**Search for the biaxial strain in the (0001) plane that yields a target band gap in WMoSe4 (P-6m2)**

The biaxial strain in the (0001) plane required for the band gap of WMoSe4 (P-6m2) to reach 0.966 eV, within a tolerance of 0.020 eV, is located by a series of GFN1-xTB runs in tblite 0.8.0. Runs could be performed at 0, +0.75, +1.5 and +2.25 % only.

At +1.5 %, a value of 0.851 eV is obtained.

The result is too low. Since a single run does not indicate which direction to take, a further calculation at +2.25 % is made, yielding 0.736 eV.

From a straight line through the two most recent results, the target is expected at about +0.75 %. At +0.75 %, the nearest available setting, 0.973 eV is obtained.

This result is within the tolerance, so the search was concluded.